### The elastic constant C13 of crystals that contain aluminium compared with a target value

Which of 10 crystals that contain aluminium has an elastic constant C13 of 109.6 GPa, within 4.0 GPa? The elastic constant C13 is calculated with PET-OMat-S in UPET 0.3.1, one candidate at a time.

Previous calculations provide the volume per atom of each candidate. They are listed in the table below.

\begin{tabular}{lr}
\hline
candidate & volume per atom (Å³) \\
\hline
ZrAl2Cu (P4/nmm) & 16.749 \\
Al2InAsN2 (I-4m2) & 15.985 \\
Al2B3Sb5 (R3m) & 22.742 \\
Al3Ga2InSb6 (P3m1) & 31.203 \\
AlNiCu (P3m1) & 12.439 \\
BaHfAl2O6 (P4/mmm) & 10.709 \\
AlGa2SbN2 (P3m1) & 17.974 \\
ScAlAs2 (P4/mmm) & 20.101 \\
TaAl2Rh (P4/mmm) & 15.394 \\
Al4AsP2N (R3m) & 18.741 \\
\hline
\end{tabular}

To choose among the candidates, we use what earlier results for crystals that contain aluminium show: a larger volume per atom mostly comes with a lower elastic constant C13. We begin with Al2B3Sb5. Its elastic constant C13 comes out as 43.2 GPa. That is too low, so the next candidate has a smaller volume per atom: BaHfAl2O6, with 10.709 Å³. It gives 108.5 GPa. The search ends with this crystal, after two runs.